A wanted volume per atom among crystals that contain germanium

We look for a volume per atom of 8.1 Å³, within 0.5 Å³, among 10 crystals that contain germanium. Each candidate is calculated in turn with MACE-MPA-0 in MACE.

Each candidate's mean atomic mass is known beforehand:

| candidate | mean atomic mass (u) |
|---|---|
| Ta2WSi4Ge2 (C2) | 89.26 |
| CdCu2GeSe2S2 (C2) | 66.77 |
| Si3Ge (Pmn2_1) | 39.22 |
| SiGeSn2O8 (Cmmm) | 38.84 |
| TaNiGe (P4/nmm) | 104.09 |
| Ge13Pb3 (P3m1) | 97.86 |
| GeCO4 (P4/nbm) | 24.77 |
| HfSiGe3SnN8 (Pm) | 46.80 |
| SiGe2SnO8 (P-1) | 35.00 |
| Ti3GeO8 (P2) | 28.69 |

For crystals that contain germanium, earlier results suggest that mean atomic mass and volume per atom rise together: a higher mean atomic mass usually means a larger volume per atom. This is how the candidates are chosen.

For SiGeSn2O8, the first candidate, the result is 10.6 Å³. Above the target. Next is GeCO4, with a mean atomic mass of 24.77 u, which is lower. The calculation gives 8.2 Å³. Since this lies within the tolerance, the search ends with this crystal.